In this example, runs with PBEsol in the unnamed code are made at different settings of shear strain between [11-20] and [1-100] until the mean nearest-neighbour distance of LuSiO (R-3m) lies within 0.0004 Å of 2.2502 Å. For this question, the available settings are 0, +1.12, +2.25 and +3.38 % only.

At 0 %, the starting point, the result is 2.2533 Å.

An extreme setting was used first, and the value it produced is above the target. Because no setting lies further out, the search proceeds inward to +1.12 %, which gives 2.2502 Å. This meets the target of 2.2502 Å within the tolerance. The search is complete.